Let us find the pressure at which NbC (rock salt) reaches a volume per atom of 11.19 Å³, to within 0.02 Å³. We try settings one at a time, calculating each with CP2K 2026.2 at the PBE level. Only the settings 0, 2.5, 5, 7.5 and 10 GPa are open to us, so we work with these.

Our first try is at 2.5 GPa, and it comes out at 11.28 Å³.

With the result too high, we use a piece of physics: pressure lowers the volume per atom. That puts the next setting at 5 GPa, and the calculation gives 11.19 Å³.

We are within the tolerance now, and the search stops.